This search asks which of 14 crystals of space group P6_3/mmc reaches a minimum optical phonon frequency of 22.78 cm⁻¹, with a tolerance of 5.00 cm⁻¹. The calculations use r2SCAN in GPAW 26.7.0 and treat the candidates one by one. Before we start, it helps to look at what earlier calculations tell us. The following table gives the mean nearest-neighbour distance for each candidate.

```
candidate  mean nearest-neighbour distance (Å)
NaNbS2                                   2.582
BaAgBi                                   3.156
Ti3Al                                    2.816
CaAuAs                                   2.783
MoB2                                     1.946
BaHCl                                    2.812
NaBeSb                                   2.710
SrIn2As2                                 2.804
TaGe                                     2.545
Li3P                                     2.485
ScAl3C3                                  2.064
NaAuTe                                   2.940
Si                                       2.355
CaCuAs                                   2.645
```

For crystals of space group P6_3/mmc, earlier results suggest that a larger mean nearest-neighbour distance usually goes together with a lower minimum optical phonon frequency. This gives us a useful hint about which candidate to try next.

For CaCuAs, the first candidate, the result is 80.45 cm⁻¹. This is too high, so we next try a crystal with a larger mean nearest-neighbour distance: NaAuTe, whose mean nearest-neighbour distance is 2.940 Å. It gives 19.39 cm⁻¹. That is close enough to 22.78 cm⁻¹, which makes this crystal the one we wanted. We needed two runs to find it.